At which share of Nb replaced by W does the bulk modulus of Nb (bcc) come to 189.18 GPa, within 3.00 GPa? This question is addressed by PBEsol calculations performed with the unnamed code. The search is restricted to the discrete settings 0, 12.5, 62.5, 75 and 100 %.

The search begins at 62.5 %, where the value is 267.93 GPa. With the result too high and only one point available, the trend cannot be inferred, so we also calculate at 0 %, obtaining 182.99 GPa. As the target is enclosed by the runs at 0 % and 62.5 %, we proceed to 12.5 %, between them, and obtain 198.14 GPa. The target of 189.18 GPa lies between the results for the adjacent settings 0 % and 12.5 %, yet neither falls within the tolerance. The closer of the two is 0 %, at 182.99 GPa, and linear interpolation places the target at approximately 5 %.